The aim is to set the pressure so that V2O5 (I4/mmm) reaches a density of 2.931 g/cm³, to within 0.010 g/cm³. Calculations with r2SCAN in VASP are used for this. Bear in mind that the runs are limited to 0, 2.5, 5 and 10 GPa.

To begin, we take 0 GPa. This yields 2.831 g/cm³. The result so far is too low. Physics gives a guide here: pressure raises the density. Following it, we choose 5 GPa and obtain 2.929 g/cm³. That is close enough to 2.931 g/cm³. The search stops after two runs.